Which of 12 crystals that contain nickel has a formation energy of -0.1858 eV/atom, within 0.0300 eV/atom? The formation energy is calculated with r2SCAN+rVV10 in the unnamed plane-wave code, one candidate at a time.

The table below gives the mean nearest-neighbour distance of every candidate, taken from earlier calculations.

| candidate | structure | mean nearest-neighbour distance (Å) |
|---|---|---|
| Hf6Co3NiSi6 | Cm | 2.43 |
| ZrTi3Ni4Ge4 | P-43m | 2.44 |
| Ti6AlNi | Pm-3 | 2.50 |
| InNiSn | I4/mmm | 2.69 |
| In3Ni2Ag | Cmmm | 2.64 |
| NiPdSi4 | R-3m | 2.36 |
| Co7Ni2 | P-31m | 2.45 |
| Al3Ni2 | P-3m1 | 2.42 |
| TiZn2Ni2SiO8 | Imm2 | 1.83 |
| Ga2Ni9Ge | P-3m1 | 2.49 |
| ZnNiCu2 | P4/mmm | 2.50 |
| Al4Ni3Pt | Pm | 2.42 |

Among crystals that contain nickel, a larger mean nearest-neighbour distance mostly goes with a higher formation energy, according to earlier results. The search uses this as a guide. For a start, Hf6Co3NiSi6 is taken. Its formation energy is -0.8563 eV/atom. Too low. The search moves to a larger mean nearest-neighbour distance and takes InNiSn (2.69 Å). Its result is -0.1369 eV/atom. A straight line through the last two results reaches the target at a mean nearest-neighbour distance near 2.67 Å. Next is In3Ni2Ag, closest at 2.64 Å, which gives -0.1300 eV/atom. This is against the rule of thumb: In3Ni2Ag lies further from the target. Other factors besides the mean nearest-neighbour distance matter. The search continues. Since the value is too high, Ti6AlNi is chosen next for its smaller mean nearest-neighbour distance, 2.50 Å. It gives -0.2017 eV/atom. That matches the target of -0.1858 eV/atom, so this is the crystal sought. The search stops here.